**Crystals that contain carbon: selection by entropy at 298 K**

Target: entropy at 298 K of 16.18 J/(K·mol of atoms), tolerance 0.30 J/(K·mol of atoms), among 10 crystals that contain carbon. Entropy at 298 K is computed per candidate, using PBEsol in Quantum ESPRESSO. Volume per atom of the candidates, from earlier calculations:

| candidate | volume per atom (Å³) |
|---|---|
| CaCdC2O6 (R-3) | 11.8 |
| YC2 (I4/mmm) | 13.4 |
| HfNbC2 (P4/mmm) | 11.6 |
| Ti4C3N (Pm-3m) | 9.7 |
| Zr4CN3 (Pm-3m) | 12.0 |
| NbSiC2 (P-4m2) | 12.2 |
| V2C (CdI2 type) | 10.6 |
| HfTaC2 (P4/mmm) | 11.5 |
| CO2 (P4_32_12) | 7.6 |
| CsRbPdC2 (P3m1) | 27.0 |

For crystals that contain carbon, a larger volume per atom has mostly gone with a higher entropy at 298 K in earlier results. That trend steers the selection. First candidate: CsRbPdC2. Entropy at 298 K: 37.63 J/(K·mol of atoms). Result too high. Next candidate NbSiC2, volume per atom 12.2 Å³, smaller than before. Result 18.09 J/(K·mol of atoms). Line through the last two results: volume per atom ≈ 10.8 Å³. Nearest candidate left is V2C at 10.6 Å³. It gives 16.07 J/(K·mol of atoms). The result is close enough to 16.18 J/(K·mol of atoms), so this crystal is the one. Search finished.